# Finding the pressure that gives Bi7Br3 (C2/m) a chosen lattice parameter b

The target is a lattice parameter b of 4.9845 Å for Bi7Br3 (C2/m), within 0.0004 Å, and the variable to adjust is the pressure. Each run was a calculation with PBEsol in the unnamed code. The calculations were limited to the settings 0, 1, 2 and 3 GPa. Any answer therefore refers to one of these values rather than to a point in between.

The search began with a run at 0 GPa, giving 4.9832 Å.

The first run used the setting at one end of the available range, and the value it gave was too low. This meant that only the settings on one side of it were left to try, so the next run used 1 GPa, which gave 4.9842 Å.

As this falls within the tolerance, no further runs were needed.